We look for the biaxial strain in its plane at which the electron affinity of CdI2 (single layer) reaches 3.603 eV, within 0.005 eV, using PBEsol in SIESTA. We can run at 0, +1, +2 and +3 % only.

We start at +2 % and obtain 3.668 eV. The value is above the target. With only one point, the direction is unclear, so we try 0 % and get 3.603 eV. Since this falls within the tolerance, no further run is needed.